I ran PBEsol in VASP 6.6.1 to find the pressure at which MgCN2 (R-3m) reaches an effective hole mass of 1.133 mₑ. The tolerance was 0.006 mₑ. The runs are limited to 0, 4, 8, 12 and 16 GPa.

The first run, at 0 GPa, gives 1.171 mₑ. Since the first run already used a setting at the end of the range, there was nowhere to go but back. Its value had been too high. I moved to 8 GPa. That run gives 1.102 mₑ.

A linear estimate through the last two runs points to about 4.4 GPa. 4 GPa is the nearest setting available, and it gives 1.133 mₑ. That is within the tolerance, so the search stops here.